The aim is to find, among 9 crystals that contain carbon, a crystal with a static permittivity of 5.82, accepted within 0.30. Each candidate is calculated separately with PBEsol, using VASP.

Before the search begins, the minimum direct gap of each candidate is taken from earlier calculations and listed in the table that follows.

\begin{tabular}{lr}
\hline
candidate & minimum direct gap (eV) \\
\hline
LiGaC (P6\_3/mmc) & 1.7 \\
SiSn3C4 (P-43m) & 1.7 \\
K2SrC2O6 (R-3m) & 3.9 \\
SiC2N4 (Pn-3m) & 4.2 \\
BC2N (P222\_1) & 2.0 \\
Si7GeC8 (F-43m) & 1.3 \\
ZnSiCS (P3m1) & 2.2 \\
NaCO2 (P2\_1/c) & 3.4 \\
CuSeCN (R3m) & 2.0 \\
\hline
\end{tabular}

Previous results for crystals that contain carbon point to a common trend, in which candidates with a larger minimum direct gap mostly have a lower static permittivity. This trend is used to pick the next candidate.

The search begins with SiSn3C4, which gives 13.20. The last result exceeds the target, so BC2N is calculated next, with a larger minimum direct gap of 2.0 eV. It gives 6.69. The result is above the target. The search therefore moves to a crystal with a larger minimum direct gap, ZnSiCS (2.2 eV), which gives 11.04. The calculation for ZnSiCS did not follow the rule of thumb and moved away from the target. This means the minimum direct gap does not account for everything, and further candidates are tried. Since the value is too high, a candidate with a larger minimum direct gap is chosen next. This is NaCO2, whose minimum direct gap is 3.4 eV, and its result is 5.75. This value matches 5.82 within the tolerance, so this crystal is the one that was looked for.